### The change in volume per atom of chlorine-doped crystals: selection of a crystal with the wanted value

Which of 14 chlorine-doped crystals has a change in volume per atom of 4.3 %, within 0.2 %? Candidates are calculated one after another with PBEsol in the unnamed code.

For each candidate, the distance to the site's neighbours from previous calculations is shown in the table below.

<table>
<tr><th>candidate</th><th>crystal structure</th><th>defect</th><th>mean distance to neighbours (Å)</th></tr>
<tr><td>Pd3Se4</td><td>I4_1/amd</td><td>Cl-doped, cell of 28 atoms</td><td>2.5671</td></tr>
<tr><td>ZrO2</td><td>rutile</td><td>Cl-doped, cell of 24 atoms</td><td>2.5347</td></tr>
<tr><td>KY2CuS4</td><td>Cmcm</td><td>Cl-doped, cell of 32 atoms</td><td>2.8618</td></tr>
<tr><td>La2CuO4</td><td>I4/mmm</td><td>Cl-doped, cell of 35 atoms</td><td>2.6606</td></tr>
<tr><td>TiS</td><td>NiAs type</td><td>Cl-doped, cell of 36 atoms</td><td>2.5045</td></tr>
<tr><td>Nb2Cr2CN</td><td>P4mm</td><td>Cl-doped, cell of 24 atoms</td><td>2.3528</td></tr>
<tr><td>Zn3Cd2Te2S3</td><td>R3m</td><td>Cl-doped, cell of 40 atoms</td><td>2.6597</td></tr>
<tr><td>Mg2Pb4Se3S3</td><td>Cm</td><td>Cl-doped, cell of 24 atoms</td><td>3.0666</td></tr>
<tr><td>AgPdF6</td><td>P-1</td><td>Cl-doped, cell of 48 atoms</td><td>2.2417</td></tr>
<tr><td>SiGeO4</td><td>Cmmm</td><td>Cl-doped, cell of 24 atoms</td><td>2.1935</td></tr>
<tr><td>HgS</td><td>zinc blende</td><td>Cl-doped, cell of 32 atoms</td><td>2.8590</td></tr>
<tr><td>SiN2</td><td>Pa-3</td><td>Cl-doped, cell of 48 atoms</td><td>2.0914</td></tr>
<tr><td>La2O3</td><td>P-3m1</td><td>Cl-doped, cell of 30 atoms</td><td>2.7176</td></tr>
<tr><td>HfGeO4</td><td>I4_1/a</td><td>Cl-doped, cell of 24 atoms</td><td>2.3438</td></tr>
</table>

Earlier results for chlorine-doped crystals show that those with a larger distance to the site's neighbours mostly have a smaller change in volume per atom. This is used to guide the choice of candidates.

A change in volume per atom of −0.4 % is obtained for Cl-doped KY2CuS4, the first candidate.

Too low. A smaller distance to the site's neighbours is chosen next, that of Cl-doped HfGeO4 (2.3438 Å), which yields 5.8 %.

From a straight line through the two latest results, a distance to the site's neighbours of about 2.4691 Å is expected. Of the remaining crystals, Cl-doped TiS (2.5045 Å) is nearest, giving 0.1 %.

A straight line through the last two results puts the target at a distance to the site's neighbours of about 2.3861 Å. Cl-doped Nb2Cr2CN comes nearest among those left (2.3528 Å) and gives 4.0 %.

No crystal meeting the target of 4.3 % was found. The results and the search rule place the required distance to the site's neighbours in the interval from 2.3438 Å to 2.3528 Å, and this interval is not reached by any candidate not yet computed. The result closest to it was that of Cl-doped Nb2Cr2CN, with 4.0 %.